At what thickness of a film with (010) faces does the work function of Ga (Cmce) reach 4.625 eV, to within 0.010 eV? We answer this with calculations using PBE in VASP 6.6.1. Structural relaxation was done beforehand, with PBEsol. The runs are restricted to 7.6, 11.5, 15.3 and 19.1 Å, and no other settings can be used.

A first run at 15.3 Å yields 4.579 eV.

This is too low. With only one run it is not clear which way to go, so a second run is made at 7.6 Å. It gives 4.367 eV.

The last step went the wrong way, so the next run is on the other side, at 19.1 Å. It gives 4.618 eV.

That is within the tolerance, so the search finishes after three runs.